# Share of Sn replaced by Ge as a control on the lattice parameter a of Sn2Se3S (single layer)

Calculations with PET-MAD-S 1.6 in UPET 0.3.1 serve to locate the share of Sn replaced by Ge at which Sn2Se3S (single layer) reaches a lattice parameter a of 3.80 Å, within 0.01 Å. Runs are possible at 0, 25, 50, 75 and 100 % only, so the answer has to be one of these settings.

The search begins at 25 %, with a result of 3.74 Å. A second run at 50 % is needed, because the value is too low and one point alone does not show the direction. It gives 3.68 Å.

The last two runs, joined by a straight line, point to about 0 %. The run is made at 0 %, the nearest available setting, with a result of 3.80 Å. That result lies close enough to 3.80 Å, so no further run is needed.

The complete set of runs, in the order in which they were made, is given in the table below.

\begin{tabular}{lr}
\hline
share replaced (\%) & a (Å) \\
\hline
25 & 3.74 \\
50 & 3.68 \\
0 & 3.80 \\
\hline
\end{tabular}